**A wanted minimum direct gap within a set of crystals that contain mercury**

We have 14 crystals that contain mercury and want one with a minimum direct gap of 2.04 eV, give or take 0.07 eV. The minimum direct gap is calculated with PBEsol+D3(BJ), using GPAW, for one crystal at a time. The crystal structures were relaxed beforehand with a different method, PBEsol.

We do know one thing in advance: the mean atomic mass of each candidate, listed below.

```
candidate          mean atomic mass (u)
Zn4HgSe2S3 (Cm)                    71.6
AlHgBiTe4 (I-4)                   135.3
Ga2HgS4 (I-4)                      66.9
Na4HgP2 (R-3m)                     50.6
KHgTe (C2/m)                      122.4
Mg2CdHgTe4 (Cm)                   109.0
HgSe2C2 (Pc)                       76.5
MgBeHg2Te4 (P3m1)                 118.1
KHgO (C2/m)                        85.2
KHgSe (C2/m)                      106.2
Zn3HgS4 (Cm)                       65.6
KHgS (C2/m)                        90.6
LiGaHg2Te4 (I-4)                  123.5
HgSO4 (Pmn2_1)                     49.4
```

The search is guided by a trend seen in earlier results for crystals that contain mercury, where a higher mean atomic mass mostly goes with a smaller minimum direct gap.

We begin with LiGaHg2Te4, which gives 0.55 eV. That is too low, so we turn to a crystal with a lower mean atomic mass: HgSO4, with 49.4 u. It gives 2.00 eV. So this crystal fits the target within the tolerance, and we stop here.